Computational screening of films with (0001) faces by surface energy

One at a time, 8 films with (0001) faces are calculated with r2SCAN in GPAW until one gives a surface energy of 1.72 J/m² within 0.06 J/m². From earlier calculations, the mean nearest-neighbour distance of every candidate is already known and is given in the following table.

| candidate | crystal structure | film | mean nearest-neighbour distance (Å) |
|---|---|---|---|
| AgAu2(0001) | CdI2 type | 14.1 Å | 2.903 |
| Bi(0001) | R-3m | 15.5 Å | 3.074 |
| B6P(0001) | R-3m | 7.9 Å | 1.725 |
| Na3Sb(0001) | P6_3/mmc | 9.5 Å | 3.085 |
| Cu(0001) | hcp | 10.3 Å | 2.532 |
| La(0001) | hcp | 8.9 Å | 3.711 |
| Al(0001) | P6_3/mmc | 16.2 Å | 2.822 |
| Te(0001) | P3_121 | 6.0 Å | 3.104 |

Earlier results for films with (0001) faces indicate that those with a larger mean nearest-neighbour distance mostly have a lower surface energy, which is used to guide the search.

Starting with Bi(0001) yields 0.17 J/m². Since the value is too low, B6P(0001) is tried next, having a smaller mean nearest-neighbour distance of 1.725 Å. It yields 3.00 J/m². Next comes Cu(0001), whose mean nearest-neighbour distance of 2.532 Å is closest to the linear estimate of 2.335 Å. Its result is 1.56 J/m². The search concluded without a match. Based on the results obtained and the rule guiding the selection, the desired crystal should have a mean nearest-neighbour distance between 1.725 Å and 2.532 Å, yet none of the remaining untried candidates falls within this range. The closest computed value, 1.56 J/m², was found for Cu(0001).